So we have 11 crystals of 5 elements to pick from. Target formation energy: -0.9270 eV/atom, tolerance 0.0500 eV/atom. Calculations are PBEsol in VASP, one crystal at a time.

The table below shows the volume per atom for each candidate. We have these from earlier calculations.

```
candidate      structure  volume per atom (Å³)
K2Li3TlI3Br3          Cm                30.020
MgMnCu4Si2S8          Pm                18.060
ZnCu2SnSeS3           C2                20.206
Zn2Pb2Te2SeS        P3m1                32.070
YSc3GaInN6            Cm                11.754
Ga6In6Sb2AsP9         Pm                24.148
Y3ZnTlAs2P2         Cmm2                30.058
Hf2Nb3SiCN3         Imm2                12.213
BaSrNiBiO6         F-43m                13.171
Hf4TaNb2VN8         Fmm2                10.633
Hf3W2MoC3N3         P31m                10.975
```

In crystals of 5 elements, earlier results link the two. A larger volume per atom mostly means a higher formation energy. We let that steer the choice. Start with Y3ZnTlAs2P2. It comes out at -0.7260 eV/atom. Too high. So next we want a smaller volume per atom. That's Ga6In6Sb2AsP9, at 24.148 Å³. It gives -0.2167 eV/atom. That's the wrong way for Ga6In6Sb2AsP9, even though the rule of thumb said otherwise. So the volume per atom isn't everything. The search goes on. Since the result is above the target, Hf2Nb3SiCN3 is chosen next for its smaller volume per atom of 12.213 Å³. Its result is -0.9562 eV/atom. That is within the tolerance of the target. So we have found it, after three runs.